This search looks for the biaxial strain in the (0001) plane at which GaP (wurtzite) has a density of 3.879 g/cm³, within 0.010 g/cm³. Each run uses PBE in VASP. Runs are available only at 0, +1, +2 and +3 %.

The first setting is 0 %. It gives 4.012 g/cm³. The last result was too high. The next setting was chosen on the side indicated by a known effect. That effect is that stretching a crystal usually lowers its density. With +1 %, the value is 3.946 g/cm³. A straight line through the last two runs reaches the target at about +2.0 %. The nearest available setting is +2 %. It gives 3.881 g/cm³. No further runs are needed. The tolerance is met.